The elastic constant C11 across crystals of space group P4/mmm and the search for a desired value

Which of 10 crystals of space group P4/mmm attains an elastic constant C11 of 96.62 GPa, within a tolerance of 10.00 GPa? Candidates are calculated in turn, at the PET-MAD-S 1.6 level in UPET.

The table below lists the mean nearest-neighbour distance of each candidate, taken from calculations carried out previously.

```
candidate  mean nearest-neighbour distance (Å)
Ba2HfNbO6                                 2.23
HgSnTeSe                                  2.97
Tl2IBr                                    3.55
AgIr2W                                    2.72
ScH2F                                     1.96
ZrNbN2                                    2.26
CdSnTeSe                                  2.99
Lu6ZnGeC2                                 2.51
RbCu4Te3                                  2.74
TiRu2W                                    2.65
```

The choice is guided by earlier results for crystals of space group P4/mmm, in which the elastic constant C11 is mostly lower where the mean nearest-neighbour distance is larger.

For ZrNbN2, the first crystal calculated, the elastic constant C11 is 365.31 GPa. Being too high, the result points towards a larger mean nearest-neighbour distance. The choice falls on CdSnTeSe (2.99 Å), which gives 94.55 GPa. As the value lies within the tolerance of the target, this crystal is the one sought, found after two runs.